Tuning the electron affinity of InSe (single layer) by biaxial strain in its plane

We searched for the biaxial strain in its plane that brought the electron affinity of InSe (single layer) to 4.448 eV, to within 0.020 eV, using PBE calculations in GPAW. Only a fixed set of settings was available for the simulations: -1.5, -0.75, 0, +0.75 and +1.5 %.

The initial run was made at 0 % and gave 4.497 eV.

The first value was too high. Without knowing which way to move, we ran a second calculation at -0.75 %, which gave 4.409 eV. Although 4.448 eV fell between the values for -0.75 % and 0 %, neither was within the tolerance, and no setting lay between them. -0.75 % was the closer, giving 4.409 eV. A straight-line estimate between the pair placed the target at about -0.42 %.